Goal: a maximum zone-centre phonon frequency without LO shift of 315.22 cm⁻¹, to within 20.00 cm⁻¹. The candidates are 12 crystals of space group Amm2. PBE calculations in the unnamed plane-wave code are run for one at a time.

Each candidate has a known bulk modulus. These values come from earlier calculations and are listed below.

| candidate | bulk modulus (GPa) |
|---|---|
| In4SbAsP2 | 49.17 |
| Sr2ZrTiO6 | 122.77 |
| CdHg3SeS3 | 48.61 |
| Pd4Pt2Si2Ge | 159.67 |
| VFeB2 | 264.58 |
| Ga4SbAs2P | 58.04 |
| IrMoO5 | 197.75 |
| ZnBe3O4 | 167.89 |
| Mg3CdSeS3 | 51.70 |
| In4SbAs2P | 46.55 |
| Al4SbAs2P | 64.06 |
| Al4AsP3 | 78.57 |

A rule from earlier results applies to crystals of space group Amm2. Those with a higher bulk modulus mostly have a higher maximum zone-centre phonon frequency without LO shift. So the bulk modulus guides the choice.

1. We start with Al4SbAs2P. The result is 379.39 cm⁻¹.
2. Too high. We move to a lower bulk modulus and pick CdHg3SeS3 (48.61 GPa). The result is 260.43 cm⁻¹.
3. The linear estimate is a bulk modulus of about 55.73 GPa. Nearest among the rest is Ga4SbAs2P, with 58.04 GPa. Its result is 316.69 cm⁻¹.

Close enough. This is the crystal with a result near 315.22 cm⁻¹, and no more candidates are needed.